### Effective hole mass as the selection criterion among crystals of two elements

The aim was to find which of 10 crystals of two elements had an effective hole mass of 0.14 mₑ, within 0.03 mₑ. The effective hole mass was calculated for one candidate at a time with PBE in ABINIT. Before these calculations, the structures were relaxed with PBEsol.

Earlier calculations had already given the minimum direct gap for every candidate. These values are shown in the table.

| candidate | structure | minimum direct gap (eV) |
|---|---|---|
| ZnS | zinc blende | 2.21 |
| CdS | zinc blende | 1.13 |
| SiC | R3m | 3.28 |
| Si3N4 | P31c | 4.77 |
| Li3Sb | Fm-3m | 2.47 |
| CdTe | zinc blende | 0.75 |
| GaP | zinc blende | 1.88 |
| BN | zinc blende | 8.91 |
| Si5Sn3 | P-43m | 0.61 |
| Y2O3 | P-3m1 | 4.70 |

Earlier results for crystals of two elements showed that those with a larger minimum direct gap mostly had a larger effective hole mass. This trend guided the choice of candidates. The search began with Li3Sb, which gave 0.28 mₑ. The result lay above the target. The next candidate, CdS, had a smaller minimum direct gap (1.13 eV) and gave 0.30 mₑ. For CdS, the value went the wrong way despite the rule of thumb. The minimum direct gap alone did not decide the outcome, and the search went on. Since the value exceeded the target, Si5Sn3 was chosen for its smaller minimum direct gap of 0.61 eV. Its result was 0.15 mₑ. The match was found here, after three runs.